**Finding the share of Sn replaced by Ca that gives SnSe (rock salt) the wanted lattice parameter a**

Goal: find the share of Sn replaced by Ca at which SnSe (rock salt) has a lattice parameter a of 5.942 Å, give or take 0.004 Å. Method: PET-MAD-S 1.6 in UPET 0.3.1. The settings we could run are 0, 25, 50, 75 and 100 %. Nothing in between was computed.

The first calculation, at 25 %, gives 6.013 Å. Above target. To see which way to go, the next run is at 0 %, with 6.030 Å. The result got worse, so the next run is on the other side, at 50 %, with 5.988 Å. Good direction, too small a step. At 100 % the result is 5.944 Å. That meets the target of 5.942 Å: 100 % gives 5.944 Å, after four runs in total.

For reference, these are all the runs from this search, in the order they were carried out.

| share replaced (%) | a (Å) |
|---|---|
| 25 | 6.013 |
| 0 | 6.030 |
| 50 | 5.988 |
| 100 | 5.944 |